## Looking among films with (100) faces for one with the wanted electron affinity

The task is to pick out, from 11 films with (100) faces, a crystal whose electron affinity is 5.865 eV within 0.060 eV. Each candidate is calculated in turn with PBEsol, using Quantum ESPRESSO 7.5.

Earlier calculations give the band gap for every candidate, as follows:

| candidate | crystal structure | film | band gap (eV) |
|---|---|---|---|
| Al2Ga3As5(100) | I-4m2 | 8.0 Å | 0.95 |
| Rb2S3(100) | Cmc2_1 | 14.7 Å | 1.32 |
| MgSiN2(100) | Pna2_1 | 7.9 Å | 2.22 |
| MgZnCdO3(100) | Imm2 | 5.0 Å | 1.15 |
| GaTlSe2(100) | I4/mcm | 4.0 Å | 0.94 |
| HfO2(100) | rutile | 7.2 Å | 3.90 |
| Hf2Ti2SO7(100) | – | 8 Å, S at the surface | 2.85 |
| TiGeO4(100) | Pmn2_1 | 7.3 Å | 1.67 |
| Nb2SeCO2(100) | P2_1 | 10.9 Å | 0.61 |
| ZnSiN2(100) | Pna2_1 | 5.2 Å | 2.30 |
| Mg2HgTe2Se(100) | Imm2 | 4.5 Å | 1.84 |

In earlier results for films with (100) faces, the ones with a larger band gap were mostly the ones whose electron affinity was smaller, and that guided the order of the search.

I started with MgZnCdO3(100), which gave 4.271 eV.

The result lies below the target. The next candidate was GaTlSe2(100), with a smaller band gap of 0.94 eV, and it gave 4.617 eV.

Too low, so the search moved to a smaller band gap. The next candidate, Nb2SeCO2(100) with 0.61 eV, gave 5.850 eV.

That matches the target of 5.865 eV within the tolerance, so this is the crystal I was looking for. It took three runs to find it.